The aim is a mean nearest-neighbour distance of 2.495 Å for PbF2 (fluorite), within 0.003 Å, by changing the share of Pb replaced by Sr. Each setting was calculated with PBEsol, using VASP 6.6.1. Since the calculations can only be done at 0, 25, 50, 75 and 100 %, the question really comes down to which of these settings gets closest.

I started at 50 %, which gives 2.512 Å. The value is too high, but a single run cannot show which way the setting should change. A second run at 25 % gives 2.519 Å. That was the wrong direction. On the other side, at 75 %, the value is 2.505 Å. That step went the right way but not far enough, so the next run is at 100 %, further on. It gives 2.497 Å. This is close enough to the target of 2.495 Å, and the search ends after four runs.